# Finding the biaxial strain in the plane normal to [001] that gives K2Se (antifluorite) a chosen volume per atom

Which biaxial strain in the plane normal to [001] yields a volume per atom of 37.56 Å³ (within 0.05 Å³) for K2Se (antifluorite)? We answer with PBEsol calculations in the unnamed plane-wave code. Only -2.5, -2, -1.5, -1, -0.5, 0, +0.5, +1, +1.5 and +2 % are available as settings for the runs.

A first run at -2.5 % returns 35.55 Å³. The current result is too low. We use the fact that stretching a crystal usually gives it more volume and choose -1.5 % as the next setting. This run gives 36.02 Å³. The last two runs, joined by a straight line, reach the target near +1.78 %. The run at +2 %, the nearest setting, returns 37.71 Å³. A linear estimate puts the target at about +1.69 %. The closest available setting is +1.5 %, which yields 37.46 Å³. We find no setting that satisfies the tolerance. The target 37.56 Å³ falls between the results of the adjacent settings +1.5 % and +2 %. The nearer one is +1.5 %, at 37.46 Å³, and a straight line through both results crosses the target at about +1.70 %.